This memo records a search among 12 crystals of space group Cmmm that contain nitrogen for a shear modulus of 48 GPa within 2 GPa, calculating one candidate at a time with PBEsol in VASP. Candidate formation energies from earlier calculations are tabulated below.

```
candidate  formation energy (eV/atom)
ZrHf3N4                        -1.982
Ca4ZnCdN4                      -0.713
Zr3HfN4                        -1.977
Y3AlN4                         -1.544
Sc3AlN4                        -1.833
HfTi2CrN4                      -1.584
Y2ScAlN4                       -1.551
Y3TiN4                         -1.800
Sc3InN4                        -1.497
Hf4CN                          -1.050
ScAlGa2N4                      -0.925
Sc2AlInN4                      -1.244
```

Earlier results for crystals of space group Cmmm that contain nitrogen show that a higher formation energy mostly goes with a lower shear modulus. This guides the choice among crystals of space group Cmmm that contain nitrogen.

Candidate 1: ZrHf3N4. Result: 164 GPa. The result is above the target, so the next candidate has a higher formation energy: Ca4ZnCdN4, at -0.713 eV/atom. It gives 47 GPa. The target of 48 GPa is met by this crystal, and the search stops here.